For Zr (hcp), the shear strain ε_xz is sought at which the energy above the undeformed crystal equals 1.8 meV/atom, with a tolerance of 0.2 meV/atom. The values are obtained from calculations with r2SCAN in the unnamed code. Results can be obtained at +0.29, +0.57, +0.86, +1.14, +1.43, +1.71 and +2 %, and at no other settings.

At +2 %, the first run produces a value of 3.7 meV/atom. It is known that the energy rises as the crystal is deformed further. As the value at this stage is too high, the search proceeds to +1.43 %, which gives 1.9 meV/atom. The value falls within the accepted tolerance, which brings the search to an end after two runs.